This section finds the strain along [1-100] under uniaxial stress that gives MgHgSe2 (P3m1) a volume per atom of 28.851 Å³. The tolerance is 0.010 Å³. SevenNet-l3i5 calculations in SevenNet are used. Only the settings -2.25, -1.5, -0.75 and 0 % can be used.

At 0 %, the first run gives 28.986 Å³. The last result is too high, and stretching a crystal usually gives it more volume. The next setting is -0.75 %. It yields 28.919 Å³. A linear estimate from the last two runs puts the target near -1.51 %. We run at -1.5 %, the closest setting, and get 28.850 Å³. That is close enough to 28.851 Å³. No further runs are needed.